## Selecting one of the crystals of space group Pmmm that contain oxygen by its longitudinal speed of sound

The search covers 9 crystals of space group Pmmm that contain oxygen. The goal is a longitudinal speed of sound within 0.040 km/s of 6.978 km/s, computed with PET-OMat-S in UPET for one candidate after another.

The candidates and their known mean atomic masses:

```
candidate	mean atomic mass (u)
Hf2TiNbO8	52
Ti2TaVO8	38
Ti2TaIrO8	50
TiTaO4	49
Hf2TiVO8	49
KHf2FeO6	55
TiV3O8	27
Hf2TiTaO8	59
TaVO4	49
```

The choice follows a trend from earlier results for crystals of space group Pmmm that contain oxygen: where the mean atomic mass is higher, the longitudinal speed of sound is mostly lower. We begin with TiV3O8. Its longitudinal speed of sound comes out as 9.121 km/s. Since the value exceeds the target, we pick Ti2TaIrO8, with a higher mean atomic mass of 50 u. Its result is 6.920 km/s. The last result is below the target, so TiTaO4 follows, whose mean atomic mass of 49 u is lower. It yields 6.958 km/s. This crystal is the match, and the search concludes.